Finding a target ionisation energy among films with (11-20) faces

Among 14 films with (11-20) faces, I searched for one with an ionisation energy within 0.080 eV of 6.898 eV, calculating the candidates one at a time with LDA in CP2K. All calculations start from structures that I relaxed earlier with PBE. For each candidate, the band gap is already known from earlier calculations. I collect these values in the following table.

```
candidate         crystal structure             film  band gap (eV)
SiGe(11-20)                    P3m1  8.0 Å, H-capped          1.220
Cd4HgS5(11-20)                  R3m            6.3 Å          1.415
ScInCdO4(11-20)                 R3m            8.7 Å          1.297
Ga5As3P2(11-20)                 R3m            4.0 Å          1.624
AlGaIn2N4(11-20)               P3m1            5.1 Å          0.527
Si3Ge2Sn(11-20)                P3m1  6.1 Å, H-capped          1.483
Al2SbP(11-20)                   R3m            4.1 Å          1.849
CaAl2SiPb(11-20)               P3m1            8.7 Å          0.235
AlGa2P3(11-20)                 P3m1            3.9 Å          1.953
ScGaO3(11-20)                   R-3            7.8 Å          2.909
K4ZnP2(11-20)                  R-3m           14.1 Å          0.358
Al2Ga2PN3(11-20)               P3m1            5.0 Å          1.098
Al2AsP(11-20)                  P3m1            7.9 Å          1.809
Cd3TeSe2(11-20)                P3m1            9.0 Å          1.206
```

For films with (11-20) faces, earlier results indicate that a larger band gap mostly goes with a higher ionisation energy, and I chose the candidates with this in mind.

For the first candidate, AlGa2P3(11-20), the ionisation energy is 5.924 eV.

Since the result is too low, the next candidate has a larger band gap. I chose ScGaO3(11-20) (2.909 eV), which gives 6.939 eV.

This crystal is the one I was looking for.